Sought here is a crystal among 8 crystals of space group P-6m2 with a maximum atomic spin moment of 2.72 μB, within 0.08 μB. Values come from PW91 in FLEUR MaX-R8.1, one candidate at a time. Prior to these calculations, PBE was used to relax the structures.

The density of states near the Fermi level of each candidate is known from earlier calculations, as listed below.

| candidate | DOS within 0.2 eV of the Fermi level (states/eV per atom) |
|---|---|
| Cr2AsP | 0.6 |
| Cr2BiP | 0.5 |
| InCo4Ge | 1.8 |
| Fe3Pd | 1.2 |
| Ru4SiGe | 1.3 |
| AlCo4Ge | 1.6 |
| Ni3Pd | 2.1 |
| Co3Pd | 1.0 |

Among crystals of space group P-6m2, earlier results show that a higher density of states near the Fermi level mostly goes with a smaller maximum atomic spin moment, and the choice follows this. With InCo4Ge as the starting point, the result is 1.33 μB. That is too low, so a crystal with a lower density of states near the Fermi level is next: Co3Pd, whose density of states near the Fermi level is 1.0 states/eV per atom. It gives 1.83 μB. Since the result falls short of the target, Cr2BiP follows, with a lower density of states near the Fermi level of 0.5 states/eV per atom, and yields 2.77 μB. The search ends here, after three runs: this crystal meets the target, 2.72 μB.